A search was undertaken among 10 crystals of space group Cm for a density of 3.70 g/cm³, within 0.04 g/cm³. Candidates are treated individually, with Tersoff in LAMMPS.

The known values of mean atomic mass for the candidates are collected in the table below.

```
candidate  mean atomic mass (u)
Si7Ge                     33.65
Si5Ge2                    40.81
Si5C3                     22.06
Si7Ge3                    41.45
Si9C                      26.48
Si7Ge5                    46.65
Si3C2                     21.66
Si3Ge2                    45.90
Si9Ge                     32.54
Si9Ge5                    43.99
```

For crystals of space group Cm, a higher mean atomic mass has mostly been accompanied by a higher density in earlier results. This relation is used to direct the search.

The first candidate is Si9Ge5, whose density comes out as 3.49 g/cm³. Because the result is too low, a candidate with a higher mean atomic mass followed, namely Si7Ge5 with 46.65 u. The calculated value is 3.68 g/cm³. This identifies the crystal sought, and no further candidates need to be examined.